The question here is what share of Mg replaced by Ca brings the lattice parameter c of Mg4OF6 (P4_2/nmc) to 5.259 Å, to within 0.030 Å. Calculations with SevenNet-0 in SevenNet 0.13.0 answer it. Calculations were possible at 0, 12.5, 50, 75 and 100 %, and at no other settings.

Starting point 0 %, result 4.969 Å.

First run: an extreme setting, and the value is too low. There is nothing further out in that direction, so the search moves the other way. 50 % gives 5.258 Å.

That is within the tolerance, so the search stops here.